**Band gap of Al3Ga4InN8 (Cm) as a function of strain along [001] under uniaxial stress**

Target for Al3Ga4InN8 (Cm): band gap of 1.579 eV, tolerance 0.009 eV. The setting varied is strain along [001] under uniaxial stress. Calculations use PBEsol in SIESTA 5.4.2. The crystal structures used here had been relaxed with PBE. The available settings are 0, +1, +2 and +3 %, and no others can be run.

Run 1: 0 %, result 1.774 eV. Run one sat at the edge of the available settings and came out too high. With one side left to search, +1 % is next. Result: 1.715 eV. Drawing a line through the last two results gives about +3.3 %. At +3 % the result is 1.584 eV. 1.584 eV at +3 % is within tolerance. Search closed after three runs.